The band gap of 17 crystals of space group R3 is calculated one candidate at a time, with HSE06 in VASP, until one reaches 6.274 eV within 0.200 eV. Structures were relaxed beforehand with PBE. The mean atomic mass of each candidate is already known:

```
candidate    mean atomic mass (u)
Ag6WSiO8                       62
MgTi2GeO6                      29
GaBi3O6                        79
Cr2BiSbO6                      53
TaNbCu2O6                      50
ScFe2BiO6                      46
AlRuBi2O6                      64
CsNiP3O9                       31
La2AlGaSe6                     85
LuSc2AlO6                      39
NaLiTa2O6                      49
ScAl3Ga4S12                    39
BaSc2SnO6                      44
Ga3InO6                        42
LaGaIn2O6                      53
Li2ZrTeO6                      33
Mg2HfGeO6                      40
```

Earlier results for crystals of space group R3 show that a higher mean atomic mass mostly goes with a smaller band gap. This guides the choice of candidates. Starting with Ag6WSiO8 gives a band gap of 2.036 eV. The result lies below the target, so CsNiP3O9 is tried next, as its mean atomic mass is lower (31 u). It gives 6.079 eV. This is within the tolerance, and the search stops at this crystal after two runs.